Among 11 films with (11-20) faces that contain iodine, I looked for one with a band gap of 2.571 eV within 0.100 eV, calculating the band gap with PBE in VASP for one candidate at a time. The following table gives the previously calculated mean nearest-neighbour distance for each candidate.

```
candidate         crystal structure                    film  mean nearest-neighbour distance (Å)
CsRbICl(11-20)                  R3m                   7.7 Å                                3.422
Ni2AsI(11-20)                     –   8 Å, I at the surface                                2.406
CdHgAsI(11-20)                  R3m                   6.9 Å                                2.619
Ni4As2IBr(11-20)                  –  8 Å, Br at the surface                                2.371
NaCaLaI6(11-20)                P312                  15.9 Å                                3.112
Mg2AsI(11-20)                   R3m                   6.7 Å                                2.601
Ni4As2ICl(11-20)                  –  8 Å, Cl at the surface                                2.339
CsMgICl2(11-20)                   –   7 Å, I at the surface                                2.784
AgBiAsI(11-20)                 P3m1                   8.5 Å                                2.745
LiNiIO6(11-20)                 P312                   7.5 Å                                1.866
Li4IN(11-20)                   R-3m                   3.9 Å                                2.066
```

I chose candidates using a trend seen in earlier results for films with (11-20) faces that contain iodine: those with a larger mean nearest-neighbour distance mostly also have a larger band gap.

I started the search with Ni2AsI(11-20), whose band gap came out as 0.000 eV. The result lies below the target, which calls for a larger mean nearest-neighbour distance. I took CsRbICl(11-20), at 3.422 Å, and its calculation gave 3.318 eV. Drawing a straight line through the two most recent points, I expect the target at a mean nearest-neighbour distance of roughly 3.193 Å. I therefore calculated NaCaLaI6(11-20), whose mean nearest-neighbour distance of 3.112 Å is the closest left, and obtained 2.525 eV. This matches the target of 2.571 eV within the tolerance, so the search ended here after three runs.